Tuning the mean nearest-neighbour distance of Y3NbO7 (Cmmm) by pressure

Calculations with PET-MAD-S 1.6 in UPET 0.3.1 serve to establish the pressure at which Y3NbO7 (Cmmm) attains a mean nearest-neighbour distance of 2.0760 Å, within 0.0030 Å. The available runs are restricted to the settings 0, 5, 10 and 20 GPa.

Starting at 0 GPa, the calculation returns 2.0921 Å. As the current value is too high and pressure usually brings the atoms closer together, the search moves to 10 GPa. The result there is 2.0591 Å. From the last two runs, a linear estimate puts the target at approximately 4.9 GPa. The next run is therefore at 5 GPa, the nearest setting available, and gives 2.0744 Å. The result agrees with the target of 2.0760 Å within the tolerance, so no further run is needed.